# Finding the biaxial strain in the (111) plane at which PbF2 (fluorite) reaches a chosen density

For PbF2 (fluorite), the task is to find the biaxial strain in the (111) plane at which the density comes to 7.75 g/cm³, give or take 0.02 g/cm³. The runs were done with PET-OMAD-S in UPET. One thing to be aware of is that the setting cannot be varied freely. Runs are possible at -3, -1.5, 0, +1.5 and +3 % and at no other values.

The first run, at 0 %, gives 7.93 g/cm³. The current result is too high, and stretching a crystal usually lowers its density. Putting those two together, the next setting to try was +1.5 %. It gave 7.84 g/cm³. A straight line through the last two runs reaches the target at about +3.0 %. The nearest setting available is +3 %, which gives 7.74 g/cm³. That is within the tolerance, so the search stops here.